This memo tracks a search: for GaAs (zinc blende), what strain along [111] under uniaxial stress brings the mean nearest-neighbour distance to 2.4615 Å within 0.0004 Å? Each run uses PET-OMat-S+D3(BJ) in UPET. For this study, runs are limited to 0, +1.2, +2.4 and +3.6 %, with nothing in between.

First up is +2.4 %, giving 2.4672 Å.

So far the result is too high. We know that stretching a crystal usually moves its atoms apart, so that points to 0 % as the next setting. It gives 2.4617 Å. The search ends here, since this is within the tolerance. Total: two runs.